The task was to find the strain along [010] under uniaxial stress at which the volume per atom of TaNbW2 (P2/m) reached 16.901 Å³, within 0.010 Å³. This was determined with MACE-MPA-0 calculations in MACE 0.3.16. No runs could be made outside the settings -3, -1.5, 0, +1.5 and +3 %.

The starting point was +3 %. The result was 17.178 Å³. The last result was too high. The next setting, 0 %, was chosen on the side indicated by the fact that stretching a crystal usually gives it more volume. It gave 17.000 Å³.

A straight line through the last two runs reached the target at about -1.7 %. The nearest available setting was -1.5 %, which gave 16.927 Å³. The change was in the right direction but too small. A run further on, at -3 %, gave 16.864 Å³. Although 16.901 Å³ fell between the results for -3 % and -1.5 %, neither was within the tolerance, and these two settings were adjacent. The closest run was -1.5 %, which gave 16.927 Å³. By linear interpolation, the target corresponded to about -2.1 %.

All runs from the steps above were collected in the table below, earliest first.

```
strain (%)  volume per atom (Å³)
3                         17.178
0                         17.000
-1.5                      16.927
-3                        16.864
```